Calculations with PBE in CP2K were used to determine the pressure for which Pd4SiGe (Pmmn) reaches a volume per atom of 14.684 Å³, within 0.030 Å³. The available runs are restricted to 0, 2, 4 and 6 GPa, and intermediate settings were not computed.

At 0 GPa, the starting point, the result is 15.047 Å³.

So far the result is too high. Because pressure lowers the volume per atom, the search continued with 2 GPa and obtained 14.849 Å³.

A linear estimate from the last two runs points to about 3.7 GPa. We used 4 GPa, as near to this as possible, and found 14.669 Å³.

With this the target of 14.684 Å³ is met within the tolerance, and the search is complete.